A mean nearest-neighbour distance of 3.0540 Å, within 0.0500 Å, is the target. The 10 candidates are crystals of two elements, and each is calculated individually with optB88-vdW in VASP.

The candidates and their known mean atomic masses are listed below.

```
candidate  structure  mean atomic mass (u)
CS2           rutile                    25
SrSe       rock salt                    83
LiI         wurtzite                    67
V3Mo5          Im-3m                    79
PtSe2           Pnnm                   118
Sr2N            R-3m                    63
NiRu            R-3m                    80
BaAu2         P6/mmm                   177
SnS2            Ibam                    61
SiC         wurtzite                    20
```

Among crystals of two elements, a higher mean atomic mass mostly goes with a larger mean nearest-neighbour distance, as earlier results show. The search uses this to choose the next candidate.

The search starts with LiI, which gives 2.7634 Å. Since the result is too low, NiRu is chosen next for its higher mean atomic mass of 80 u. It yields 2.5864 Å. With NiRu, the search moved away from the target despite the rule of thumb. The mean atomic mass is only part of the picture. Being below the target, this calls for a candidate with a higher mean atomic mass. PtSe2, at 118 u, gives 2.5631 Å. Contrary to expectation, PtSe2 lies further from the target. This shows that the mean atomic mass alone does not decide the outcome. A result that is too low calls for a higher mean atomic mass. The candidate BaAu2 has 177 u. It yields 3.0432 Å. This crystal is therefore the one that was sought.